# Which of the crystals of space group P1 has the Debye temperature we want?

The search here runs through 14 crystals of space group P1, looking for a Debye temperature of 351.3 K within 10.0 K. Each candidate is calculated in turn with PET-OMat-S+D3(BJ), using UPET. Earlier calculations already give the mean nearest-neighbour distance of each candidate, as the table shows.

```
candidate       mean nearest-neighbour distance (Å)
Zr3Si6Ge3N16                                 1.7742
TaV3O10                                      1.7775
ScAlGa2In2N6                                 1.9736
AlGaInAs3                                    2.4824
Mg5Zn3Te2Se6                                 2.5162
Al12BiSb2As3P6                               2.4127
Ga5Sb3AsP                                    2.4752
TaNbSb2                                      2.7726
Ga5SbAsP3                                    2.3975
Mg4SiGeSn2N8                                 1.9264
Cd2GeSnAsP3                                  2.4275
YAlIn2N4                                     2.0134
Ga2TeSe2                                     2.4472
Mg5ZnHg2Se4S4                                2.4547
```

For crystals of space group P1, earlier calculations suggest that the Debye temperature is mostly lower when the mean nearest-neighbour distance is larger. The choice of candidates follows that trend.

A calculation for Mg5ZnHg2Se4S4 opens the search and yields 224.3 K. Below the target, then. Next in line is ScAlGa2In2N6, chosen for its smaller mean nearest-neighbour distance of 1.9736 Å, and it gives 508.2 K. Since the value is above the target, Ga5SbAsP3 follows, its mean nearest-neighbour distance of 2.3975 Å being larger. It returns 353.9 K. This crystal fits, and the search ends here.